This page tracks a search: what strain along [001] under uniaxial stress brings the mean nearest-neighbour distance of Nb2Co2SiGe (P-4m2) to 2.414 Å, to within 0.001 Å? The calculations use PBEsol in VASP. The workflow accepts only -2.4, -1.2, 0, +1.2 and +2.4 % as settings, so the answer has to come from this list.

Starting at 0 %, we obtain 2.422 Å. So far the result is too high. We know that stretching a crystal usually moves its atoms apart, so the next run uses -1.2 % and gives 2.418 Å.

A straight line through the last two points meets the target at roughly -2.4 %. At -2.4 %, the nearest setting, we get 2.414 Å. With this result inside the tolerance, the search is complete.

The following table collects the runs described above in the order in which they were carried out.

| strain (%) | mean nearest-neighbour distance (Å) |
|---|---|
| 0 | 2.422 |
| -1.2 | 2.418 |
| -2.4 | 2.414 |